**Crystals that contain silicon: a search by minimum direct gap**

Among 12 crystals that contain silicon, we want one whose minimum direct gap comes to 0.70 eV, within 0.10 eV. The calculations use rev-vdW-DF2 in VASP 6.6.1, one candidate at a time. Keep in mind that the structures were first relaxed with PBEsol, and only then were the values calculated with another method.

The mean atomic mass is already known for every candidate. Here it is:

```
candidate  structure  mean atomic mass (u)
SiGe           P-3m1                 50.36
ZnSiO3           R-3                 28.29
TiSiN2O           Cc                 23.99
ZrSiC2          P3m1                 35.83
Si3GeO8         Immm                 23.74
ZrSiO4          C2/m                 30.55
Si3Ge           P3m1                 39.22
HfSiC2          P3m1                 57.65
TiSiC2          P3m1                 24.99
Si3Ge            R3m                 39.22
Si3Ge3N8         P-6                 29.59
ZrSi2O6           C2                 27.04
```

Earlier results tell us something useful about crystals that contain silicon: when the mean atomic mass is higher, the minimum direct gap is mostly smaller. This guides which candidate we pick. Our first candidate, ZnSiO3, gives 4.17 eV. That is too high, so next we try a crystal with a higher mean atomic mass: SiGe, whose mean atomic mass is 50.36 u. It gives 0.31 eV. Too low. So we look for a lower mean atomic mass and choose Si3Ge (P3m1), at 39.22 u. Its result is 0.70 eV. We have found our crystal, so the search is finished.